Which of 13 crystals of space group Pm-3m that contain sulfur reaches an elastic constant C12 of 18.7 GPa, within 1.0 GPa? We compute candidates one by one using PBEsol in VASP.

Earlier calculations supply the volume per atom of the candidates. They appear in the following table.

\begin{tabular}{lr}
\hline
candidate & volume per atom (Å³) \\
\hline
CaSn3S4 & 23.447 \\
Ba3GeS4 & 29.664 \\
ZnSn3S4 & 21.825 \\
Mg3ZnS4 & 16.982 \\
Mg3ZnSeS3 & 17.699 \\
Ba3PbS4 & 30.658 \\
Sr4SeS3 & 27.499 \\
K3SF & 24.960 \\
CdSn3S4 & 22.643 \\
Ca3ZnS4 & 21.009 \\
CaSn3Se3S & 25.537 \\
S & 16.422 \\
MgSn3S4 & 22.390 \\
\hline
\end{tabular}

The choice follows a trend from earlier results: in crystals of space group Pm-3m that contain sulfur, the volume per atom and elastic constant C12 mostly move in opposite directions, so a larger volume per atom points to a lower elastic constant C12.

The calculation for CaSn3Se3S, our first pick, gives 14.7 GPa.

The result lies below the target. Next is K3SF, whose volume per atom is smaller (24.960 Å³), and it yields 8.7 GPa.

The value for K3SF drifts away from the target. The volume per atom guides the search only in part, and we proceed. We need a higher value and turn to MgSn3S4, with a smaller volume per atom of 22.390 Å³. It returns 18.7 GPa.

The result meets the target of 18.7 GPa, so this crystal is the answer.